# Search over biaxial strain in the (0001) plane for a chosen volume per atom of Zn2In2O5 (P6_3/mmc)

At which biaxial strain in the (0001) plane does the volume per atom of Zn2In2O5 (P6_3/mmc) come to 13.729 Å³, within 0.030 Å³? This was answered with MACE-MPA-0 calculations in MACE 0.3.16. Runs were possible only at 0, +1, +2 and +3 %.

At 0 %, the first run gave 13.515 Å³. It is known that stretching a crystal usually gives it more volume. Because the current value was too low, +1 % was chosen next. It gave 13.673 Å³. The direction was right, the step too small. The next run, at +2 %, gave 13.827 Å³. No setting met the tolerance. The target of 13.729 Å³ lay between the results for +1 % and +2 %, two neighbouring settings, but neither result came within the tolerance. The closest was +1 %, at 13.673 Å³. A linear interpolation between the two results reached the target at about +1.4 %.